This section determines the strain along [100] under uniaxial stress at which Ba3Ti3O8 (C2/m) has a mean nearest-neighbour distance of 2.1531 Å, within 0.0002 Å, using PET-OMat-S in UPET 0.3.1. For this search, the permitted settings are -2, -1, 0, +1 and +2 % and no others.

A first run at +2 % results in 2.1537 Å.

So far the value is too high. Since stretching a crystal usually moves its atoms apart, the next setting lies on the side that corrects this, and +1 % gives 2.1531 Å.

That is close enough to 2.1531 Å, so the search stops after two runs.